### Finding the strain along [001] under uniaxial stress that gives MgS (rock salt) a target mean nearest-neighbour distance

Aim: find the strain along [001] under uniaxial stress at which MgS (rock salt) has a mean nearest-neighbour distance of 2.588 Å, within 0.001 Å, using PBEsol in Quantum ESPRESSO. Runs are possible only at 0, +1, +2 and +3 %.

First run at 0 %: 2.590 Å.

Because the first run already sits at the end of the available range and its result is too high, the search continues on the one remaining side with +1 %, which yields 2.585 Å.

The results for 0 % and +1 % lie on either side of the target 2.588 Å, but neither is within tolerance. The closest is 0 % at 2.590 Å. A straight line between the two results reaches the target at about +0.4 %.